### Finding the strain along [001] under uniaxial stress that gives ScTaPb2O6 (Amm2) the minimum direct gap we want

To find the strain along [001] under uniaxial stress at which the minimum direct gap of ScTaPb2O6 (Amm2) comes to 2.51 eV (within 0.01 eV), I did a series of WC calculations with SIESTA. Runs are possible at -1, -0.5, 0, +0.5 and +1 % and at no setting in between.

Starting at -0.5 %, the calculation gave 2.56 eV. The value was above the target, so I added a run at 0 % to see the direction. That gave 2.60 eV.

A linear estimate from the last two runs gives about -1.13 %. Running at -1 %, the nearest setting available, gave 2.52 eV. Since that falls inside the tolerance, no further runs were needed. In total it took three runs.

The table that follows lists the same runs again, in the order in which they were made.

| strain (%) | minimum direct gap (eV) |
|---|---|
| -0.5 | 2.56 |
| 0 | 2.60 |
| -1 | 2.52 |